**Reaching a wanted band gap in MgZnHgTe3 (P3m1) by adjusting the thickness of a film with (11-20) faces**

Using PBEsol in Quantum ESPRESSO 7.5, we search for the thickness of a film with (11-20) faces at which the band gap of MgZnHgTe3 (P3m1) equals 1.39 eV to within 0.04 eV. Here the choice is limited: a run can be performed at 4.5, 6.7, 9 and 11.2 Å, and at no other setting.

Starting at 4.5 Å, we obtain 2.05 eV.

A value that is too high at an end of the range tells us which way to go, since settings exist on one side only. The next step is 9 Å, and this run gives 1.41 eV.

That falls within the tolerance, so no further runs are needed, and the search is complete after two runs.